Screening sheets that contain tellurium by ionisation energy

Among 8 sheets that contain tellurium I want to find one with an ionisation energy of 5.312 eV, within 0.020 eV. The ionisation energy is computed with r2SCAN in GPAW 26.7.0 for one candidate after another. Before these calculations, the structures had been relaxed with another method, namely r2SCAN+D3(BJ).

The table below lists the band gap of every candidate, taken from earlier calculations.

| candidate | form | band gap (eV) |
|---|---|---|
| BiSbTe2Se | single layer | 0.9 |
| As2Te3 | single layer | 0.7 |
| Sn4TeSe4S3 | single layer | 1.0 |
| GaTe | single layer | 1.9 |
| InTe | 2 layers | 1.3 |
| Bi2Te3 | single layer | 1.3 |
| MoTeSe | 4 layers | 0.6 |
| Hf2TeSeS2 | 2 layers | 0.3 |

Earlier results for sheets that contain tellurium show that those with a larger band gap mostly have a higher ionisation energy. I use this to guide my choice.

1. To begin, I calculate GaTe and obtain an ionisation energy of 5.530 eV.
2. That is too high, so I turn to a crystal with a smaller band gap: InTe, at 1.3 eV. It gives 5.308 eV.

This is close enough to the target of 5.312 eV, so I stop here with this crystal after two runs.